Selecting a crystal by minimum direct gap from crystals of space group C2/c that contain oxygen

Which of 9 crystals of space group C2/c that contain oxygen has a minimum direct gap of 3.4 eV, within 0.1 eV? We calculate the minimum direct gap for one candidate at a time with PBEsol in the unnamed code. The following table lists the volume per atom for each candidate, taken from earlier calculations.

| candidate | volume per atom (Å³) |
|---|---|
| NaMgGaO3 | 11.670 |
| Ge2SnO6 | 13.362 |
| ThTi2O6 | 11.958 |
| Sr2ScNbO6 | 12.899 |
| LiNbO3 | 11.940 |
| CO2 | 6.908 |
| TaAlO4 | 9.398 |
| NaMgAlO3 | 11.345 |
| NaMgBO3 | 9.985 |

The search draws on earlier results for crystals of space group C2/c that contain oxygen, which show that a larger volume per atom mostly comes with a smaller minimum direct gap.

The search begins with LiNbO3. Its minimum direct gap comes out at 3.7 eV.

This is too high, so the next candidate has a larger volume per atom: Sr2ScNbO6, at 12.899 Å³. It gives 3.1 eV.

Joining the last two results by a straight line gives a volume per atom of roughly 12.419 Å³. We take ThTi2O6 (11.958 Å³), the nearest candidate left, and obtain 3.4 eV.

With this result, the crystal matches the target, and the search finishes.